This experiment searches 13 crystals of space group Cm for a density of 4.680 g/cm³, with a tolerance of 0.100 g/cm³. The density of each candidate is obtained separately with PET-OMat-S in UPET. The mean atomic mass of each candidate is already known and is listed below.

| candidate | mean atomic mass (u) |
|---|---|
| AlGaIn3Sb5 | 105.0 |
| Mg2ZnHgTe4 | 103.1 |
| ZnIn2TeSe3 | 94.2 |
| Ti3VSi8 | 34.9 |
| AlGaIn3As3P2 | 72.8 |
| Cs3K9Zn2Se8 | 68.8 |
| AlGa3Sb2P2 | 67.7 |
| TaNb5W6 | 145.7 |
| Al2GaP3 | 36.1 |
| ZnCd2HgSe4 | 100.8 |
| Al2SbAs2P | 59.4 |
| Al5GaSb2As4 | 62.3 |
| MgCd5S6 | 64.9 |

Within crystals of space group Cm, the mean atomic mass and the density have so far tended to rise together, those with a higher mean atomic mass mostly having a higher density. This informs the selection.

The first candidate is AlGa3Sb2P2, and its density comes out at 4.457 g/cm³. Too low. Moving to a higher mean atomic mass, the search takes Cs3K9Zn2Se8, whose mean atomic mass is 68.8 u, and obtains 3.204 g/cm³. The outcome for Cs3K9Zn2Se8 runs counter to the expected tendency. Clearly more than the mean atomic mass matters here. The search is continued. Since the value lies below the target, ZnIn2TeSe3 is chosen for its higher mean atomic mass of 94.2 u. Its result is 5.160 g/cm³. Above target. Next: AlGaIn3As3P2, lower mean atomic mass (72.8 u). Result: 4.691 g/cm³. This crystal meets the target of 4.680 g/cm³, which concludes the search after four runs.